This search looks for the strain along [100] under uniaxial stress at which the band gap of ZrTiPb2O6 (I4mm) equals 2.22 eV, to within 0.01 eV. All runs are done with LDA in CP2K. Relaxation of the structures was done earlier, using PBE. The search is limited to the settings -1, 0, +1 and +2 %, since runs are possible there and nowhere else.

The search starts at 0 %. The result is 2.20 eV. That is too low. One run does not show which way to go, so a second run is made at +2 %. It gives 2.11 eV.

The last step took the value further from the target. The next run is at -1 %, on the other side, and gives 2.22 eV. That lies within the tolerance around the target of 2.22 eV. The search stops here.